Task: set the biaxial strain in the (001) plane so that the density of ZnTe (zinc blende) is 5.429 g/cm³, within 0.009 g/cm³. Method: PBE. Program: VASP. The choice of setting is limited to -1.2, 0, +1.2 and +2.4 %.

The search starts at −1.2 %. The result is 5.492 g/cm³. The value so far is too high. Since stretching a crystal usually lowers its density, the next setting is +1.2 %. It gives 5.371 g/cm³.

The last two runs define a straight line. It meets the target near 0.0 %. The closest setting is 0 %, which gives 5.431 g/cm³. The target 5.429 g/cm³ is met within the tolerance. The search ends here.